Goal: find, among 15 crystals that contain gallium, a crystal whose density is 5.76 g/cm³ give or take 0.10 g/cm³. Method: MACE-MPA-0, code: MACE 0.3.16, one crystal per run. The table below lists the mean atomic mass of each candidate, which is already known.

| candidate | mean atomic mass (u) |
|---|---|
| ScAlGaN3 (Imm2) | 30.6 |
| GaSi (I-4m2) | 48.9 |
| GaB2Sb3 (Imm2) | 76.1 |
| Ga2In6Te7S (Amm2) | 109.6 |
| GaAl3N4 (Pmm2) | 25.8 |
| MgGaIn2 (F222) | 80.9 |
| Ga3InSb2P2 (Pm) | 78.7 |
| La2GaCu (P4/mmm) | 102.8 |
| YAl4GaN6 (C2) | 29.2 |
| ScGaBN3 (P3m1) | 27.9 |
| Al2Ga3As3P2 (R3m) | 55.0 |
| Ga2Cu2TeS3 (C2) | 61.3 |
| Al2GaSb3As4P2 (Cm) | 70.9 |
| AlGa3AsN3 (Cm) | 44.1 |
| GaAgTeSe (P4mm) | 96.0 |

Earlier results for crystals that contain gallium show that those with a higher mean atomic mass mostly have a higher density. We use this to guide the choice among the candidates.

The first candidate is YAl4GaN6. Its density comes out as 4.95 g/cm³.

Too low. The next candidate is Al2Ga3As3P2, with a higher mean atomic mass of 55.0 u, and it gives 4.09 g/cm³.

With Al2Ga3As3P2 we went further from the target instead of closer. The mean atomic mass clearly does not decide everything, but we continue. Since we fell short, we look for a higher mean atomic mass. Ga2In6Te7S, at 109.6 u, gives 5.69 g/cm³.

That is close enough to 5.76 g/cm³, and this crystal is the one we were after.